We want to find the pressure at which BN (zinc blende) has a minimum direct gap of 8.879 eV, allowing a tolerance of 0.009 eV. The calculations use WC in FLEUR MaX-R8.1. The crystal structures used here had been relaxed beforehand with PBEsol. Only the settings 0, 4, 8 and 16 GPa were available for the runs.

The first run, at 8 GPa, gives 8.921 eV. The value is above the target. Since one run alone does not indicate the direction, we try 16 GPa, which gives 9.011 eV. Drawing a straight line through the two most recent points gives roughly 4.3 GPa for the target. The closest setting we can use is 4 GPa, and it yields 8.874 eV. This is within the tolerance, and the search ends with three runs in total.